Calculations with rSCAN in VASP 6.6.1, one candidate at a time, are to find which of 9 crystals of space group I-4m2 has a minimum direct gap of 0.526 eV within 0.090 eV. Earlier calculations supply the volume per atom of the candidates, which the table below collects.

```
candidate  volume per atom (Å³)
HfTiO4                     12.6
AlGa2P3                    20.3
AlGa2As3                   22.9
Ga5Sb4As                   27.7
HfGeO4                     12.1
AlGa2Sb3                   29.1
AlIn2Sb2P                  29.9
AlGa2N3                    11.0
Sc2InBN4                   11.0
```

For crystals of space group I-4m2, earlier results show that a larger volume per atom mostly goes with a smaller minimum direct gap, and this guides the choice.

First, AlGa2As3 is calculated, giving 1.321 eV. Since the result is too high, AlGa2Sb3 is taken next, with its larger volume per atom of 29.1 Å³. It gives 0.721 eV. Too high. Moving to a larger volume per atom, the next candidate is AlIn2Sb2P (29.9 Å³), which gives 0.579 eV. The result meets the target of 0.526 eV within the tolerance, so this is the crystal sought.